Calculations with PBE in GPAW are used to find the biaxial strain in the (0001) plane at which TaAs (WC type) has an in-plane stress of −4.13 GPa, within 0.70 GPa. The set of permitted settings is limited to -3, -1.5, +1.5 and +3 %.

The first run, at −3 %, gives −7.62 GPa. The current value is too low. Since more stretching needs more tensile stress, the next run uses +1.5 %, which gives 3.35 GPa. Drawing a straight line through the last two results puts the target near −1.6 %. The next run uses −1.5 % and gives −3.65 GPa. The result matches the target −4.13 GPa within the tolerance, so no further runs are needed.